Among 8 crystals that contain gold, the aim was to find one with a maximum zone-centre phonon frequency without LO shift of 336.3 cm⁻¹ within 10.0 cm⁻¹. The maximum zone-centre phonon frequency without LO shift was calculated for one candidate at a time with rev-vdW-DF2 in CP2K. Previously calculated values of the mean nearest-neighbour distance for the candidates are summarised below.

| candidate | structure | mean nearest-neighbour distance (Å) |
|---|---|---|
| GaAuS2 | I-42d | 2.3724 |
| Au3N | ReO3 type | 2.1478 |
| AlAu2 | I4/mmm | 2.7463 |
| AuSn | NiAs type | 2.8708 |
| InAuTe2 | I-42d | 2.7945 |
| AuCSN | R3m | 1.5235 |
| AlAuTe2 | I-42d | 2.6893 |
| GaAuTe2 | I-42d | 2.7129 |

Among crystals that contain gold, earlier results showed that the maximum zone-centre phonon frequency without LO shift was mostly lower where the mean nearest-neighbour distance was larger, and candidates were chosen accordingly.

Starting with AlAuTe2, we obtained 299.7 cm⁻¹.

The next candidate, GaAuS2, was chosen for its smaller mean nearest-neighbour distance of 2.3724 Å, because the previous value was too low. It gave 333.1 cm⁻¹.

With this result, the crystal that was looked for had been found.